This search looks for the thickness of a film with (100) faces at which the mean nearest-neighbour distance of RuSb2 (Pnnm) comes to 2.581 Å, within 0.003 Å, using PET-OMat-S in UPET. For this question, the workflow performs runs at 6, 9, 12 and 15 Å and at no intermediate setting.

At 6 Å, the first calculation yields 2.555 Å. The first run uses a setting at the end of the available range and gives a value that is too low. Only settings on one side remain, so the next run uses 12 Å, which gives 2.602 Å. The next run goes to 9 Å, inside the interval from 6 Å to 12 Å that contains the target. It returns 2.580 Å. The result matches the target of 2.581 Å within the tolerance, and the search stops after three runs.

The following table collects every run from this report in the order of execution.

| thickness (Å) | mean nearest-neighbour distance (Å) |
|---|---|
| 6 | 2.555 |
| 12 | 2.602 |
| 9 | 2.580 |